At which thickness of a film with (100) faces does the band gap of MgSiO3 (C2/m) come to 2.98 eV, within 0.02 eV? This was answered with PBEsol calculations in Quantum ESPRESSO 7.5. Runs were possible only at 5.2, 10.3, 15.5 and 20.7 Å.

The first run, at 10.3 Å, gave 3.24 eV.

The value was above the target. With a single run the direction was unknown, so a second run followed at 20.7 Å, giving 3.33 eV.

Since the last step had moved away from the target, 5.2 Å was tried next, on the opposite side. It returned 2.98 eV.

As this lay within the tolerance, the search stopped here, having used three runs.